The goal was to identify which of 13 sheets that contain iodine has an ionisation energy of 7.1 eV to within 0.1 eV. For this purpose, the ionisation energy was calculated with HSE06@PBE in GPAW 26.7.0, one candidate after another. Prior to these calculations, the crystal structures were relaxed with PBE+D3(BJ). The table below lists the band gap of each candidate, as known from earlier calculations.

| candidate | form | band gap (eV) |
|---|---|---|
| MgZnI4 | single layer | 2.938 |
| BiSbS2I2 | single layer | 2.440 |
| InAgI4 | 2 layers | 1.443 |
| YIO | 3 layers | 4.595 |
| NbI2O | single layer | 1.641 |
| MgPb3I8 | 2 layers | 3.162 |
| SrPbI2Br2 | 2 layers | 3.539 |
| LaIO | 2 layers | 5.184 |
| SnPbI4 | single layer | 2.824 |
| LaYI2O2 | single layer | 4.776 |
| Sb2SeSI2 | 2 layers | 2.119 |
| BiIO | 3 layers | 2.314 |
| LiIO4 | 4 layers | 3.748 |

Earlier results for sheets that contain iodine link a larger band gap to a higher ionisation energy in most cases, and this tendency served as a guide in choosing among them.

1. The search started with Sb2SeSI2, whose ionisation energy comes out as 6.5 eV.
2. As the value lies below the target, the search continued with SnPbI4, which has a larger band gap of 2.824 eV and gives 6.3 eV.
3. Against the rule of thumb, SnPbI4 yields a value further from the target, so the band gap alone cannot account for the trend. We continued with the candidates still left. As the value lies below the target, the search continued with LiIO4, which has a larger band gap of 3.748 eV and gives 9.8 eV.
4. A straight line through the last two results puts the target at a band gap of about 3.035 eV. Of the candidates left, MgZnI4 comes nearest, with 2.938 eV. It gives 6.8 eV.
5. A straight line through the last two results puts the target at a band gap of about 3.019 eV. Of those left, MgPb3I8 comes nearest (3.162 eV), and it gives 6.5 eV.
6. Contrary to the rule of thumb, the result for MgPb3I8 moved away from the target, indicating that the band gap is not the sole factor, and the search continued with the remaining candidates. As the value lies below the target, the search continued with SrPbI2Br2, which has a larger band gap of 3.539 eV and gives 7.1 eV.

This crystal is therefore the one sought, and the search ended after six runs.